## Finding a wanted density among crystals of space group Pmmm

I sought, among 13 crystals of space group Pmmm, a crystal with a density of 12.618 g/cm³ within 0.300 g/cm³. The density was computed with r2SCAN in VASP 6.6.1, one candidate at a time. The table below gives the mean atomic mass of every candidate, which was known before the search began.

| candidate | mean atomic mass (u) |
|---|---|
| V12AlSn3 | 62.15 |
| Ta3Nb5 | 125.92 |
| TaNbAl12Mo2 | 49.35 |
| Ti2V2PdSi3 | 48.54 |
| Fe2CoNi3Pt2 | 92.11 |
| HfTi2NbO8 | 41.26 |
| ZnCd3O4 | 58.33 |
| Pb4SeS3 | 125.49 |
| Ta3Al5 | 84.72 |
| ZrNbSiGe | 71.21 |
| NbCoIrRu | 111.28 |
| Hf2TiTaSi4 | 87.27 |
| Zr3TiO8 | 37.46 |

Earlier results for crystals of space group Pmmm show that those with a higher mean atomic mass mostly have a higher density. I use this to guide the choice of the next candidate.

A first calculation, for NbCoIrRu, gives 13.410 g/cm³.

As the value is too high, I went on to Hf2TiTaSi4, whose mean atomic mass of 87.27 u is lower. The calculation gives 8.941 g/cm³.

Since the value falls short of the target, the next candidate should have a higher mean atomic mass. I chose Fe2CoNi3Pt2 (92.11 u) and obtained 12.446 g/cm³.

This is the crystal I was looking for, so the search ends here, after three runs.